PBEsol calculations in Quantum ESPRESSO are used to find at which thickness of a film with (11-20) faces the surface energy of HfMoN2 (P-6m2) equals 2.425 J/m², within 0.010 J/m². The accessible settings are limited to 4.4, 5.9, 7.3 and 8.8 Å, and no intermediate values can be run.

The first run, at 8.8 Å, gives 2.380 J/m².

Because the opening run used the extreme setting and fell short of the target, the remaining options all lie on one side of it. Next in line is 7.3 Å, with a result of 2.425 J/m².

That result lies within the tolerance, so the search stops here after two runs.